Of 11 crystals of two elements, I want the one whose maximum zone-centre phonon frequency without LO shift is 305.0 cm⁻¹, within 10.0 cm⁻¹. Calculations with PBEsol+D3 in SIESTA 5.4.2 are done for one candidate at a time. Here is the mean atomic mass of each candidate, known beforehand.

| candidate | structure | mean atomic mass (u) |
|---|---|---|
| ZnO | rock salt | 40.69 |
| BaBr2 | Pnma | 99.05 |
| CdF2 | fluorite | 50.14 |
| CaSe2 | I4/mmm | 66.01 |
| SrF2 | fluorite | 41.87 |
| AlP | zinc blende | 28.98 |
| InSe | C2/m | 96.90 |
| BP | zinc blende | 20.89 |
| SnS2 | CdI2 type | 60.94 |
| MgO | zinc blende | 20.15 |
| GaAs | wurtzite | 72.32 |

Earlier results for crystals of two elements show that those with a higher mean atomic mass mostly have a lower maximum zone-centre phonon frequency without LO shift. This guides the choice of the next candidate.

The calculation for SrF2, the first candidate, gives 284.7 cm⁻¹.

The value falls short, so I move to ZnO, where the mean atomic mass is lower (40.69 u). It gives 308.0 cm⁻¹.

So this is the crystal that fits the target of 305.0 cm⁻¹. The search ends after two runs.